**Tuning the mean nearest-neighbour distance of HfSi3Ge2N8 (Pm) by biaxial strain in the (100) plane**

Using the unnamed code with PBEsol, we searched for the biaxial strain in the (100) plane that brought the mean nearest-neighbour distance of HfSi3Ge2N8 (Pm) to 1.779 Å, within a tolerance of 0.001 Å. Only the settings -0.8, 0, +0.8 and +1.6 % were available for the calculations.

The starting point was +0.8 %, with a result of 1.783 Å.
Because stretching a crystal usually moves its atoms apart and the last result was too high, the search proceeded to −0.8 %. This run gave 1.775 Å.
A linear estimate based on the last two runs gave about 0.00 %, and the next calculation was made at the nearest setting, 0 %. It gave 1.779 Å.
This value fell within the tolerance, so the search was concluded after three runs.

Each run reported above appears in the table below, listed in the order in which it was made.

| strain (%) | mean nearest-neighbour distance (Å) |
|---|---|
| 0.8 | 1.783 |
| −0.8 | 1.775 |
| 0 | 1.779 |